# Search for a bulk modulus target among crystals of two elements

This section searches 10 crystals of two elements for a bulk modulus of 65.3 GPa within 6.0 GPa, calculating one candidate after another with SevenNet-0 in SevenNet 0.13.0.

For each candidate, the volume per atom is available from earlier calculations. The values are these:

| candidate | structure | volume per atom (Å³) |
|---|---|---|
| BN | zinc blende | 5.9 |
| Zn11Cd | Pmm2 | 15.8 |
| ThIr2 | cubic Laves | 19.1 |
| CoGe | CsCl type | 12.4 |
| Al5Ag2 | R-3m | 16.9 |
| SiC | zinc blende | 10.5 |
| Ag5Hg4 | I4/mmm | 20.4 |
| Cu2Ge | antifluorite | 15.2 |
| Ni4Pd | C2/m | 11.8 |
| V3Ni | Pm-3n | 12.8 |

The choice is guided by earlier results for crystals of two elements, in which a larger volume per atom was mostly accompanied by a lower bulk modulus.

1. Calculation begins with Ni4Pd, which gives 215.7 GPa.
2. Too high. Next: ThIr2, with a larger volume per atom (19.1 Å³). Result: 204.7 GPa.
3. The result exceeds the target. The next candidate has a larger volume per atom: Ag5Hg4 (20.4 Å³), giving 62.2 GPa.

This crystal is the one sought, and the search ends after three runs.